In this section, the pressure was sought at which the density of Ta2O5 (Pmm2) reached 8.58 g/cm³ to within 0.04 g/cm³. The runs were made with PET-OMat-S in UPET 0.3.1. Only the settings 0, 5, 10 and 20 GPa were open to calculation.

A first run was made at 0 GPa. It gave 8.20 g/cm³. So far the result had been too low. It is known that pressure raises the density. The search therefore moved to 5 GPa, and this gave 8.41 g/cm³. By a linear estimate through the last two points, the target lay at about 9.0 GPa. At 10 GPa, the nearest setting that could be used, the result was 8.60 g/cm³. It fell within the tolerance, so the search stopped at this point.

The complete record of runs, in the order in which they were made, is given in the following table.

```
pressure (GPa),density (g/cm³)
0,8.20
5,8.41
10,8.60
```